**Ba3Ge2B6O16 (P-1) and the biaxial strain in the (001) plane needed for a target minimum direct gap**

We look for the biaxial strain in the (001) plane that brings the minimum direct gap of Ba3Ge2B6O16 (P-1) to 4.459 eV, within 0.007 eV, using PBEsol calculations in Quantum ESPRESSO. We can compute the crystal only at -2, -1, 0, +1 and +2 %.

We start at 0 % and obtain 4.429 eV. That is too low, and one run does not show which way to go, so we try -2 %. It gives 4.480 eV. A straight line through the last two runs reaches the target at about -1.2 %. The nearest available setting is -1 %, and it gives 4.461 eV. This result lies close enough to the target of 4.459 eV, and the search ends after three runs.